**Finding the strain along the line at right angles to a shortest lattice vector under uniaxial stress that gives ScSb3Te4Se2 (single layer) a target band gap**

Runs with PBE in GPAW are used to find the strain along the line at right angles to a shortest lattice vector under uniaxial stress at which the band gap of ScSb3Te4Se2 (single layer) equals 0.72 eV within 0.01 eV. Calculations are available only at the following settings: 0, +1.2, +2.4 and +4.8 %.

Starting at 0 %, the run gives 0.81 eV.

Starting at an extreme setting gave a value above the target. The remaining candidates therefore all lie on one side, and +1.2 % is tried next. The result is 0.79 eV.

Drawing a straight line through the last two results puts the target near +5.4 %. At the nearest setting, +4.8 %, the result is 0.73 eV.

The search is complete, since the result now meets the target of 0.72 eV within the tolerance. It used three runs.